Share of Si replaced by C needed for a chosen volume per atom in Si (diamond)

The question is which share of Si replaced by C gives Si (diamond) a volume per atom of 20.1 Å³, within 0.7 Å³. It was answered by calculations with PBE in Quantum ESPRESSO. Bear in mind that we can only look at 0, 37.5, 50, 87.5 and 100 %, since those are the settings for which runs can be done here.

The search begins at 87.5 %, which gives 6.9 Å³. The value is below the target. With only one point the direction is not yet known, so we tried 100 % next and got 5.7 Å³. That step took the value the wrong way. A run on the other side, at 37.5 %, yields 12.7 Å³. The last step went the right way but not far enough, so the next run is at 0 %, further on. It gives 20.4 Å³. That is close enough to the target of 20.1 Å³, and the search ends. Interpolation between the runs gives about 1.5 % as the setting for exactly 20.1 Å³.